The target is an elastic constant C33 of 454 GPa, within 10 GPa. The candidates are 8 crystals of space group I4_1/amd. Each is calculated in turn with SevenNet-0 in SevenNet. Earlier calculations give the formation energy of each candidate. The table lists these values.

```
candidate	formation energy (eV/atom)
HfNbO4	-2.88
HfSiO4	-3.23
ZrSiS4	-0.93
HfO2	-3.59
ZrSiO4	-3.12
SnSiO4	-2.12
LuAsS4	-0.75
TiO2	-3.09
```

Among crystals of space group I4_1/amd, a higher formation energy mostly goes with a lower elastic constant C33. Earlier results show this. We use it to pick the next candidate.

SnSiO4 is calculated first. Its elastic constant C33 is 420 GPa. This is too low. So a crystal with a lower formation energy comes next. That is HfNbO4, with a formation energy of −2.88 eV/atom. It gives 409 GPa. The value for HfNbO4 moved further from the target. The tendency with formation energy does not hold here. The search proceeds. With the value below the target, HfSiO4 is chosen for its lower formation energy of −3.23 eV/atom. Its result is 451 GPa. Target reached: HfSiO4 gives 451 GPa. In total, three runs were made.